So here's the problem: of 8 crystals that contain magnesium, which one has a transverse speed of sound of 3.663 km/s, to within 0.060 km/s? We'll compute the transverse speed of sound one candidate at a time, with SevenNet-0 in SevenNet.

Each candidate's volume per atom is already known from earlier calculations, and the table shows them.

| candidate | structure | volume per atom (Å³) |
|---|---|---|
| Mg3Se2S | P3m1 | 25.670 |
| MgCo2O3 | Imm2 | 12.251 |
| MgZnCd3O5 | Cm | 15.006 |
| MgZnCdO3 | Cm | 13.737 |
| MgTa2O6 | Cmmm | 11.787 |
| Mg5Sn2O7 | C2/m | 12.939 |
| CaMg2CdTe4 | Cm | 37.466 |
| MgB2 | P6/mmm | 9.607 |

Earlier results for crystals that contain magnesium show that those with a larger volume per atom mostly have a lower transverse speed of sound. That gives us a way to choose the next candidate.

First we calculate MgZnCdO3. The result is 2.557 km/s. The value is below the target, so we move to MgTa2O6, with its smaller volume per atom of 11.787 Å³. It gives 3.265 km/s. The linear estimate says a volume per atom of about 10.691 Å³. The best match left is MgB2, with 9.607 Å³, and it comes out at 5.220 km/s. So where does that leave us? Going by the results so far and the rule we used to steer the search, the crystal we want should have a volume per atom somewhere between 9.607 Å³ and 11.787 Å³. None of the candidates we haven't tried yet falls in that window. The closest we got was MgTa2O6, at 3.265 km/s, so after three runs this is where the search ends without a match.